# The strain along [111] under uniaxial stress at which CdTe (zinc blende) reaches a target uniaxial stress

To find the strain along [111] under uniaxial stress giving CdTe (zinc blende) a uniaxial stress of 1.2 GPa (tolerance 0.1 GPa), a series of r2SCAN calculations was carried out in VASP 6.6.1. Calculations are available only at -2.4, -1.2, +1.2 and +2.4 %.

The search begins at -1.2 %, which gives -0.6 GPa.

At this stage the result is too low. It is known that more stretching needs more tensile stress, so the search moved to +2.4 %, which gave 1.3 GPa.

That is close enough to the target of 1.2 GPa, and the search stops after two runs.